# Setting the volume per atom of HgTe (wurtzite) by varying the biaxial strain in the (11-20) plane

The volume per atom of HgTe (wurtzite) depends on the biaxial strain in the (11-20) plane. Runs with PBEsol in CP2K 2026.2 are used to find where it comes to 35.293 Å³, within 0.050 Å³. Runs can only be done at -1.5, -0.75, 0, +0.75 and +1.5 %. Nothing in between is available.

The search begins at 0 %, with a result of 35.639 Å³.
The value so far is too high. Since stretching a crystal usually gives it more volume, the next run moves to −0.75 %, which gives 35.396 Å³.
The last step went the right way but not far enough, so the next run is at −1.5 %. It gives 35.163 Å³.
Settings −1.5 % and −0.75 % are neighbours, and their results enclose 35.293 Å³. Both miss the tolerance. The best available choice is −0.75 %, giving 35.396 Å³, while a straight line between the two results crosses the target at about −1.08 %.